### Finding the pressure that gives HfTaC2 (P4/mmm) a chosen density

The density of HfTaC2 (P4/mmm) is to be brought to 14.11 g/cm³, within 0.05 g/cm³, by a suitable choice of pressure. The calculations use PET-OMAD-S in UPET 0.3.1. Calculations can be run only at the settings 0, 5, 10, 15 and 20 GPa, so the answer has to be taken from among these values.

The result of the first run, at 0 GPa, is 13.84 g/cm³. It is known that pressure raises the density. As the value obtained so far is too low, the search moves to 5 GPa, and the result there is 14.10 g/cm³. Since this falls within the tolerance, the search is complete after two runs.